Finding the biaxial strain in the (001) plane that gives SiGe (zinc blende) a target minimum direct gap

Target: a minimum direct gap of 3.26 eV ± 0.03 eV for SiGe (zinc blende). The setting varied is biaxial strain in the (001) plane, and each run is a PBE0@PBE calculation in GPAW 26.7.0. The crystal structures had been relaxed beforehand with PBEsol, not with the method used for these calculations. The available settings are limited to -1.5, -0.75, 0, +0.75 and +1.5 %.

The search begins at 0 %, which yields 3.18 eV. As the result falls short of the target and one run cannot indicate the way to go, a further calculation is done at +0.75 %, with a result of 3.00 eV. As the step went in the wrong direction, -1.5 % is tried instead, with a result of 3.32 eV. From a linear estimate the target should lie at roughly -1.08 %. The run is made at -0.75 %, the closest available setting, and returns 3.25 eV. That lies close enough to 3.26 eV, and the search stops after four runs.